## Finding the strain along [001] under uniaxial stress that gives Ni4SiGe3 (Pmn2_1) a chosen transverse strain

Using PBEsol in VASP 6.6.1, we search for the strain along [001] under uniaxial stress that gives Ni4SiGe3 (Pmn2_1) a transverse strain of 0.969 %, within 0.100 %. At settings other than -3, -1.5, +1.5 and +3 %, no runs could be done.

Starting at +1.5 % gives a value of -0.512 %. Up to this point the value was too low. It is known that a crystal that is stretched in one direction usually shrinks across it, so the search moved to -3 % and obtained 0.982 %.

The result lies close enough to 0.969 % to count as a match, and the search stopped here. Exactly 0.969 % would lie at about -2.96 %, based on interpolation between the runs.